At which biaxial strain in the (0001) plane does the maximum zone-centre phonon frequency without LO shift of AlN (wurtzite) reach 813.3 cm⁻¹? A deviation of 2.0 cm⁻¹ is allowed. The runs use MEAM in LAMMPS. The settings at which a calculation may be performed are restricted to -1.5, -1, -0.5 and 0 %.

Start at -1.5 %. The result is 833.0 cm⁻¹.

An end setting was tried first, and the value was too high. The remaining settings all lie on one side of it. Next comes -1 %, which gives 823.4 cm⁻¹.

A linear estimate puts the target near -0.47 %. The nearest setting available is -0.5 %. There the result is 813.3 cm⁻¹.

This is within the tolerance. The search ends here.

All runs are collected in the table below. The order is the order of calculation.

| strain (%) | max. phonon at Γ, no LO shift (cm⁻¹) |
|---|---|
| -1.5 | 833.0 |
| -1 | 823.4 |
| -0.5 | 813.3 |